Among 9 films that contain gallium, the task is to find one with an ionisation energy of 5.7 eV, within 0.1 eV. The ionisation energy is calculated with vdW-DF2 in SIESTA, one candidate at a time. All calculations used structures that had been relaxed beforehand with PBEsol. Earlier calculations give the band gap of each candidate, as listed below.

```
candidate          crystal structure    film  band gap (eV)
GaN(10-10)                  wurtzite   5.5 Å            1.9
GaInSbAs(11-20)                  R3m   6.5 Å            0.3
Ga2O3(100)                      C2/m  17.9 Å            2.2
GaInN2(11-20)                   P3m1   8.4 Å            0.7
AlGaInN3(11-20)                 P3m1   4.9 Å            0.8
InGaZnO4(11-20)                  R3m   8.3 Å            1.5
GaInP2(110)                    I-42d   8.0 Å            1.4
GaAgSe2(110)                   I-42d   4.2 Å            2.2
Al2Ga2InP5(11-20)                R3m   7.8 Å            1.5
```

Earlier results for films that contain gallium show that those with a larger band gap mostly have a higher ionisation energy. This guides the choice of candidates. A first calculation for InGaZnO4(11-20) gives an ionisation energy of 6.4 eV. Since the value is too high, the next choice is GaInN2(11-20), with a smaller band gap of 0.7 eV. The result is 5.6 eV. With this result, the search for a crystal near 5.7 eV is complete.